**Adjusting biaxial strain in the (100) plane to reach a set mean nearest-neighbour distance for CePtSi2 (Cmcm)**

At which biaxial strain in the (100) plane does the mean nearest-neighbour distance of CePtSi2 (Cmcm) come to 2.5803 Å, within 0.0010 Å? This is determined by calculations with CHGNet 0.3.0 in the chgnet package. Only -1, -0.5, 0, +0.5 and +1 % are available as settings for the runs.

At −1 %, the first calculation yields 2.5705 Å. Status: the value is too low. It is known that stretching a crystal usually moves its atoms apart. Setting −0.5 % lies on the side this indicates, and its result is 2.5759 Å. A straight line through the two latest points meets the target near −0.09 %, so 0 % is chosen. Result: 2.5807 Å. This is within tolerance of the target, and the search ends.